The task is to find the biaxial strain in the (010) plane at which PdPt3Si3Ge (Pm) has a strain normal to the plane of 2.00 %, within 0.40 %. The calculations use PBEsol in SIESTA. The available settings are limited to -3, -1.5, +1.5 and +3 %.

A first calculation at -3 % yields 4.02 %.
So far the value is too high. It is known that a crystal that is stretched in a plane usually gets thinner across it. This points to -1.5 % as the next setting. The result is 1.97 %.
This is within the tolerance. The search ends.
Interpolated between the runs, the setting for exactly 2.00 % is about -1.52 %.